### Selecting one of the point defects in crystals that contain sulfur by its change in volume per atom

One at a time, candidates from 11 point defects in crystals that contain sulfur are calculated with r2SCAN+D3(BJ) in VASP 6.6.1, until one shows a change in volume per atom of 2.73 % within 0.20 %. Earlier calculations give the distance to the site's neighbours of each candidate, as listed below.

| candidate | crystal structure | defect | mean distance to neighbours (Å) |
|---|---|---|---|
| PtS2 | CdI2 type | 16.7% V | 2.4010 |
| Pt3Se5S | Cm | As-doped, cell of 27 atoms | 2.5067 |
| TaS2 | P6_3/mmc | Sb-doped, cell of 24 atoms | 2.8756 |
| ZrMoS4 | P-6m2 | Se-doped, cell of 24 atoms | 2.5667 |
| HfTiS4 | P3m1 | V-doped, cell of 24 atoms | 2.4172 |
| HfS2 | CdI2 type | Bi-doped, cell of 27 atoms | 3.0190 |
| Bi2S3 | R-3m | 16.7% Sb | 2.9901 |
| Sn4TeSe4S3 | P3m1 | 16.7% As | 2.7821 |
| Mo2SeS3 | Imm2 | In-doped, cell of 24 atoms | 2.6140 |
| In2SeS | Pm | Sb-doped, cell of 32 atoms | 2.7609 |
| NbW2MoS8 | Cm | 6.25% P | 2.4104 |

Among point defects in crystals that contain sulfur, a larger distance to the site's neighbours has mostly gone with a larger change in volume per atom in earlier results, and the search uses this as a guide.

1. The calculation for NbW2MoS8 with 6.25% P, the first candidate, gives -0.40 %.
2. The value falls short of the target. Next is Sn4TeSe4S3 with 16.7% As, which has a larger distance to the site's neighbours (2.7821 Å), and it gives -0.65 %.
3. Contrary to the rule of thumb, Sn4TeSe4S3 with 16.7% As took the value further from the target. The distance to the site's neighbours is evidently not the only factor, and the search goes on. Since the value is too low, the search turns to a larger distance to the site's neighbours, choosing Bi2S3 with 16.7% Sb (2.9901 Å). It gives 2.93 %.

With this result the target is met, and the search among the crystals is complete.